This search looks for the biaxial strain in the (001) plane that gives NbVO5 (Cm) an electronic permittivity of 5.876, allowing 0.020. All runs are done in VASP with PBEsol. The settings at which a run can be performed are -1.6, -0.8, 0, +0.8 and +1.6 %, and no intermediate values are available.

At 0 %, the first calculation yields 5.787. Since the value is too low and its dependence on the setting is not yet known, a second run is made at +1.6 %. It gives 5.961. A straight line through the two latest results gives about +0.82 %. The nearest setting that can be used is +0.8 %. It gives 5.879. The value is within the tolerance. The search ends.